We look for the biaxial strain in the (010) plane that gives W3MoS8 (Imm2) a mean nearest-neighbour distance of 2.395 Å, to within 0.001 Å, using PET-OMAD-S+D3(BJ) in UPET. The only settings we can calculate are 0, +0.75, +1.5 and +2.25 %.

First run at 0 %: 2.385 Å. The value so far is too low. Since stretching a crystal usually moves its atoms apart, the next run moves to +0.75 %, which gives 2.390 Å.

We fit a straight line to the last two runs, which hits the target near +1.50 %. The run at +1.5 %, closest to that, gives 2.395 Å. That lies close enough to 2.395 Å, and the search ends after three runs.